### Target density of states near the Fermi level for BaSnN3 (cubic perovskite): search over pressure

The search looks for the pressure that brings the density of states near the Fermi level of BaSnN3 (cubic perovskite) to 1.20 states/eV per atom within 0.01 states/eV per atom, using PW91 calculations in FLEUR. Structure relaxation was done separately, with PBE. Runs are possible only at 0, 1.5, 3 and 6 GPa.

The first run, at 6 GPa, gives 1.11 states/eV per atom. Result of the first run, at the edge of the range: too low. The search therefore moves to the only side left and runs 3 GPa, obtaining 1.16 states/eV per atom. Drawing a straight line through the last two runs puts the target at about 0.6 GPa. The run at 0 GPa, nearest to it, gives 1.21 states/eV per atom. The tolerance is met, which completes the search after three runs.

Each run from this workflow appears below, in the sequence in which it was made.

\begin{tabular}{lr}
\hline
pressure (GPa) & DOS within 0.2 eV of the Fermi level (states/eV per atom) \\
\hline
6 & 1.11 \\
3 & 1.16 \\
0 & 1.21 \\
\hline
\end{tabular}